The objective is a density of 7.06 g/cm³ for GdGa3O6 (R3), to within 0.01 g/cm³, by adjusting the strain along [0001] under uniaxial stress. Each run is a PBEsol calculation in the unnamed plane-wave code. Calculations are available only at the following settings: -2.4, -1.2, 0, +1.2 and +2.4 %.

The search begins at -1.2 %, which gives 7.21 g/cm³.

At this stage the result is too high. It is known that stretching a crystal usually lowers its density. The search therefore moves to 0 %, where the value is 7.16 g/cm³.

The linear estimate based on the last two runs is approximately +2.4 %. The closest setting that can be used is +2.4 %, and it yields 7.06 g/cm³.

The result is close enough to the target, and the search stops after three runs.